Search over biaxial strain in the (001) plane for a target density of GeSb (rock salt)

Target: a density of 6.28 g/cm³ (within 0.02 g/cm³) for GeSb (rock salt). The biaxial strain in the (001) plane is varied and each setting is calculated with PBE in Quantum ESPRESSO 7.5. The answer is limited to the computed settings, which are 0, +1, +2 and +3 %.

The search begins at 0 % with a result of 6.55 g/cm³.

The current result is too high, and stretching a crystal usually lowers its density. The search therefore moves to +2 %. This gives 6.32 g/cm³.

Continuing in the same direction, the run at +3 % gives 6.22 g/cm³.

Settings +2 % and +3 % are adjacent and their results enclose the target of 6.28 g/cm³. Neither lies within the tolerance, so the search ends without a match. The nearest result is 6.32 g/cm³, from +2 %. Interpolating linearly gives about +2.4 %.